Search among crystals that contain oxygen for a given mean nearest-neighbour distance

Which of 11 crystals that contain oxygen has a mean nearest-neighbour distance of 2.081 Å, within 0.009 Å? The mean nearest-neighbour distance is calculated for one candidate at a time with vdW-DF-C09 in SIESTA.

The candidates and their known mean atomic masses are listed here.

| candidate | structure | mean atomic mass (u) |
|---|---|---|
| ZnSiO3 | R3m | 28 |
| CrCdO2 | P4/mmm | 49 |
| NaTi2BiO6 | P4/mmm | 42 |
| Mg2HfTiO6 | Fm-3m | 37 |
| NbCuO3 | R-3c | 41 |
| CaCO3 | R-3c | 20 |
| AlBiO3 | R3c | 57 |
| GeSnO2 | Imma | 56 |
| MgMn2O4 | Cmcm | 28 |
| CaRh2O6 | P-31m | 38 |
| GeO2 | rutile | 35 |

The choice is guided by earlier results for crystals that contain oxygen, in which a higher mean atomic mass is mostly accompanied by a larger mean nearest-neighbour distance. The search begins with CaRh2O6, which gives 1.991 Å. With the result below the target, NaTi2BiO6 follows, having a mean atomic mass of 42 u, which is higher. Its result is 2.082 Å. The result falls within the tolerance of the target, so this is the crystal being sought.